ZrSnSe4 (P-3m1): strain normal to the plane against biaxial strain in the (0001) plane

Question: at which biaxial strain in the (0001) plane does the strain normal to the plane of ZrSnSe4 (P-3m1) reach −0.88 %, within 0.20 %? We answer this with PBE+D3(BJ) calculations in VASP. Runs can be done at -2.4, -1.2, +1.2 and +2.4 % and nowhere else. Any answer has to come from one of these settings.

We start at −2.4 %. The result is 1.51 %. So far the result is too high. From physics, a crystal that is stretched in a plane usually gets thinner across it. The next setting is chosen on the side this points to. −1.2 % gives 0.78 %. From a linear estimate, the target lies at about +1.5 %. We pick +1.2 %, the nearest available setting, and get −0.87 %. The result falls within the tolerance. The search is done, with three runs in total.